The biaxial strain in the (001) plane at which the density of TiPtSn (half-Heusler) attains 9.92 g/cm³, within 0.03 g/cm³, was located by means of PBEsol calculations in SIESTA. Runs are available at -3, -1.5, 0, +1.5 and +3 % and at no other settings.

The first run was performed at 0 % and gave 10.22 g/cm³. The next setting, +3 %, was selected on physical grounds: the value so far was too high, and stretching a crystal usually lowers its density. This run gave 9.94 g/cm³. With this value inside the tolerance, the search was concluded.